A target effective hole mass among crystals that contain germanium

The task is to find, among 15 crystals that contain germanium, a crystal with an effective hole mass of 0.69 mₑ, to within 0.06 mₑ, calculating one candidate at a time with r2SCAN+rVV10 in the unnamed plane-wave code.

From earlier calculations we already know the band gap of each candidate, which is listed here:

```
candidate,structure,band gap (eV)
Sc2Ge2Te4Se,Cm,0.683
Ge3Sn5O8,Imm2,0.374
LaYGeI2,P2/m,0.413
GeSnS2,P4mm,0.338
GePb3Se4,Pm,0.472
Si7GeC8,R3m,1.683
Ge2SeS,P2_1/c,1.128
ZrTiGe2O6,I4mm,1.799
MgZrGe2O5,P3m1,1.300
Si3Ge3N8,Cc,4.083
Ca2ZrGeO6,Amm2,3.760
Zr3TiNi4Ge4,P-43m,0.782
GeSnPb6Se8,Cm,0.334
GeBi3SbTe7,P3m1,0.651
GePS3,Pc,2.353
```

So, going by earlier results for crystals that contain germanium, a larger band gap mostly means a larger effective hole mass, and that is how the candidate is chosen. Beginning with Si3Ge3N8, we get an effective hole mass of 1.47 mₑ. We're above the target, so we pick Ca2ZrGeO6, whose band gap of 3.760 eV is smaller. That gives 1.69 mₑ. The result for Ca2ZrGeO6 moved away from the target, against the rule of thumb, so the band gap isn't the whole story. Still, the search goes on. We're above the target, so we pick ZrTiGe2O6, whose band gap of 1.799 eV is smaller. That gives 0.65 mₑ. So this is the crystal we were looking for.